The task is to find, among 8 crystals that contain yttrium, a crystal with a formation energy of -0.73 eV/atom give or take 0.08 eV/atom. We work through the candidates one by one, using PBEsol in VASP.

The mean atomic mass of the candidates is already available and is listed here.

\begin{tabular}{lr}
\hline
candidate & mean atomic mass (u) \\
\hline
Y3Se2S (Immm) & 76.12 \\
YGaO3 (R32) & 41.33 \\
CeYIr6B4 (P6/mmm) & 118.80 \\
YSc2In2N5 (P1) & 47.85 \\
YAlO3 (R-3) & 32.78 \\
Y2Al3GaN6 (Cm) & 34.38 \\
KY3TeSeS3 (P-6) & 67.62 \\
YAgSn (P6\_3mc) & 105.16 \\
\hline
\end{tabular}

For crystals that contain yttrium, earlier results point to a simple trend: the mean atomic mass and the formation energy tend to rise together, so a higher mean atomic mass mostly means a higher formation energy. That trend guides our choice. The search opens with Y2Al3GaN6, whose calculated formation energy is -1.26 eV/atom. Too low. The next candidate should have a higher mean atomic mass, so we pick YGaO3, with 41.33 u, and get -2.69 eV/atom. With YGaO3 we ended up further from the target, contrary to the rule of thumb. Clearly mean atomic mass does not decide everything, and we continue. We are too low, which points to a crystal with a higher mean atomic mass. With 105.16 u, YAgSn fits, and it gives -0.68 eV/atom. That makes this crystal the one we wanted, and the search is done.